At what thickness of a film with (10-10) faces does the surface energy of Mg2Zn (P-62m) reach 0.708 J/m², to within 0.005 J/m²? Calculations with PET-OMat-S in UPET answer the question. Only certain settings are open to the calculations here, namely 4.6, 9.3, 13.9 and 18.5 Å.

The opening run is made at 13.9 Å and returns 0.616 J/m². The value falls short of the target. With only one point, the direction is not yet clear, so we try 4.6 Å next, which yields 0.706 J/m². The result is within the tolerance, so the search finishes after two runs.